### Determination of the pressure at which NaLi2Sb (Heusler) attains a prescribed isotopically pure lattice thermal conductivity at 300 K

It is asked at which pressure the isotopically pure lattice thermal conductivity at 300 K of NaLi2Sb (Heusler) reaches 6.39 W/(m K), within 0.40 W/(m K). The question is answered by calculations with PET-MAD-S 1.6+D3(BJ) in UPET. The settings open to calculation are restricted to 0, 2.5, 5 and 7.5 GPa.

A first calculation is made at 5 GPa, giving 11.95 W/(m K).

This value is too high. Since a single run does not show in which direction to proceed, a second run is made at 2.5 GPa. It gives 9.42 W/(m K).

A straight line drawn through the last two points meets the target at about -0.5 GPa. The next run is carried out at the nearest available setting, 0 GPa, with the result 6.63 W/(m K).

This value lies within the tolerance of the target, so the search is concluded after three runs.